Our question concerns AgW3 (Cmmm): what pressure brings its Fermi velocity to 5.482 ×10⁵ m/s, give or take 0.009 ×10⁵ m/s? To find out, we run PBEsol calculations in VASP 6.6.1. You are limited to the settings 0, 1.5, 3 and 4.5 GPa, and no runs can be made at values in between.

We begin with a run at 0 GPa, which gives 5.416 ×10⁵ m/s. Run one took an extreme setting and fell short. Settings on one side are all that is left. Trying 1.5 GPa gives 5.465 ×10⁵ m/s. The result improved but did not reach the target, so we continue to 3 GPa, where the calculation gives 5.512 ×10⁵ m/s. Although the target of 5.482 ×10⁵ m/s lies between the results for 1.5 GPa and 3 GPa, which are neighbours among the available settings, neither result is close enough to count. The best we can report is 1.5 GPa, giving 5.465 ×10⁵ m/s. Interpolating linearly between the two results suggests that the target would be reached at about 2.0 GPa.